Target volume per atom for Al7GaN8 (Cm): search over pressure

At which pressure does the volume per atom of Al7GaN8 (Cm) come to 10.38 Å³, within 0.02 Å³? Calculations with CHGNet 0.3.0 in the chgnet package are used to answer this. Calculations are available only at the following settings: 0, 2.5, 5 and 7.5 GPa.

At 0 GPa, the first run yields 10.75 Å³.

It is known that pressure lowers the volume per atom. As the value was too high, the search moved to 5 GPa, and the result was 10.50 Å³.

From a straight line through the two latest runs, the target lies at about 7.4 GPa. The nearest setting available is 7.5 GPa. It gives 10.37 Å³.

This meets the target within the tolerance. In total, three runs were needed.